Finding the strain along [001] under uniaxial stress that gives IrRuSi2 (P4/mmm) the wanted density

Which strain along [001] under uniaxial stress gives IrRuSi2 (P4/mmm) a density of 11.226 g/cm³, within 0.004 g/cm³? Calculations with r2SCAN in VASP will tell us. Here the choice is fixed in advance: a run is possible at -1.5, 0, +1.5 and +3 % and at no other setting.

Starting with 0 %, the result is 11.285 g/cm³. With the value too high, and given that stretching a crystal usually lowers its density, the next setting to try is +3 %. It gives 11.214 g/cm³. The results at 0 % and +3 % straddle the target. Going to +1.5 %, between them, we get 11.225 g/cm³. That is within the tolerance, so we stop.

To keep track, the table below lists every run in the order we made them.

```
strain (%)  density (g/cm³)
0                    11.285
3                    11.214
1.5                  11.225
```